For HfO2 (P4_2/nmc), we search for the share of Hf replaced by Ti that brings the refractive index to 2.30. A result within 0.01 counts as a match. The method is PBEsol, and the program is VASP. Only the following settings are possible for the runs: 0, 25, 50, 75 and 100 %.

We start at 0 %. The result is 2.27.

The search started at one end of the range, and the result was too low. That leaves only the settings on one side. I chose 25 % for the next run. The result was 2.34.

0 % and 25 % are neighbouring settings. Their results enclose the target of 2.30. Still, both miss the tolerance. The nearer result is for 0 %, at 2.27. A straight line between them meets the target at about 11 %.